### Determination of the strain along [11-20] under uniaxial stress that gives CdPbSe2 (P6_3mc) a specified band gap

The objective is a band gap of 2.00 eV for CdPbSe2 (P6_3mc), to within 0.01 eV, by adjusting the strain along [11-20] under uniaxial stress. Each run is a GLLB-SC calculation in GPAW. Prior to these calculations, all structures were relaxed with r2SCAN. Calculations are available only at the following settings: -4.5, -3, -1.5 and 0 %.

The starting point is 0 %. The result there is 2.15 eV. With the first run at the limit of the range giving too high a value, the remaining settings all lie on one side of it. Of these, -1.5 % is taken next. The result is 2.09 eV. The last step went in the right direction but not far enough. The next run, at -3 %, gives 2.02 eV. The change was in the correct direction but insufficient, so the search continues further to -4.5 %, where the value is 1.96 eV. The search ends without a setting that satisfies the tolerance. Between the adjacent settings -4.5 % and -3 % the result crosses 2.00 eV, but neither value is close enough. Of the two, -3 % comes closest with 2.02 eV. Interpolating linearly, the target would be reached at about -3.5 %.

The following table records all runs described above, in chronological order.

| strain (%) | band gap (eV) |
|---|---|
| 0 | 2.15 |
| -1.5 | 2.09 |
| -3 | 2.02 |
| -4.5 | 1.96 |